Sought: the biaxial strain in the (001) plane at which CdGeP2 (I-42d) has an in-plane stress of 1.0 GPa, within 0.1 GPa. Calculated with SCAN+rVV10 in VASP 6.6.1. Runs are possible only at the following settings: -1, -0.5, +0.5 and +1 %.

First run at -1 %: -1.1 GPa. So far the result is too low, and because more stretching needs more tensile stress, the search moves to -0.5 %: -0.6 GPa. A linear estimate through the last two results gives about +1.10 %. Nearest available is +1 %: 1.0 GPa. That is close enough to the target, so the search stops here.